I searched for the biaxial strain in the (001) plane that gave HfSiSn2O8 (Pmmm) a mean nearest-neighbour distance of 1.935 Å within 0.003 Å, calculating each setting with r2SCAN in VASP. The calculations could only be run at -2, -1, 0, +1 and +2 %.

I started at 0 %, which gave 1.953 Å.

Since stretching a crystal usually moves its atoms apart and the current value was too high, the next run went to -2 %. That run gave 1.927 Å.

The last two runs, joined by a straight line, pointed to about -1.4 %. The closest setting I could use was -1 %, and it gave 1.940 Å.

Neither -2 % nor -1 % gave a result within the tolerance, although these two neighbouring settings straddled 1.935 Å. Interpolating linearly between them gave about -1.4 %. Of the two, -1 % came closest with 1.940 Å.